**Crystals that contain cadmium screened for a wanted longitudinal speed of sound**

This section identifies which of 14 crystals that contain cadmium has a longitudinal speed of sound of 3.183 km/s, within 0.080 km/s. We calculated candidates one by one with PBEsol in VASP.

We list below the mean nearest-neighbour distance of each candidate. The values come from earlier calculations.

<table>
<tr><th>candidate</th><th>structure</th><th>mean nearest-neighbour distance (Å)</th></tr>
<tr><td>Mg3CdSeS3</td><td>P3m1</td><td>2.47</td></tr>
<tr><td>HgCdSe2</td><td>Pmn2_1</td><td>2.64</td></tr>
<tr><td>Ba3CdF8</td><td>Pm-3m</td><td>2.48</td></tr>
<tr><td>Zn3CdS4</td><td>P3m1</td><td>2.34</td></tr>
<tr><td>AlCd</td><td>R-3m</td><td>2.95</td></tr>
<tr><td>ZnCd3Te2Se2</td><td>Cmm2</td><td>2.59</td></tr>
<tr><td>Mg2Cd2HgTe5</td><td>R3m</td><td>2.80</td></tr>
<tr><td>LiInCd2Se4</td><td>I-42m</td><td>2.57</td></tr>
<tr><td>CsCdSb</td><td>P4/nmm</td><td>3.22</td></tr>
<tr><td>Be2Cd2TeSe3</td><td>P3m1</td><td>2.38</td></tr>
<tr><td>Na2CdSe2</td><td>Ibam</td><td>2.75</td></tr>
<tr><td>ZnCdSe2</td><td>R3m</td><td>2.49</td></tr>
<tr><td>MgBeCd2Te4</td><td>P3m1</td><td>2.66</td></tr>
<tr><td>Cd3PbF8</td><td>Pm-3m</td><td>2.37</td></tr>
</table>

We guided the choice by a trend seen in earlier results for crystals that contain cadmium. Those with a larger mean nearest-neighbour distance mostly show a lower longitudinal speed of sound.

The first calculation, for Be2Cd2TeSe3, gives 4.024 km/s. The value is too high. The next candidate, MgBeCd2Te4, has a larger mean nearest-neighbour distance of 2.66 Å and gives 3.468 km/s. The linear estimate for the mean nearest-neighbour distance is 2.80 Å. Among those left, Mg2Cd2HgTe5 is closest, at 2.80 Å. Its value is 3.228 km/s. Mg2Cd2HgTe5 meets the target with 3.228 km/s, after three runs.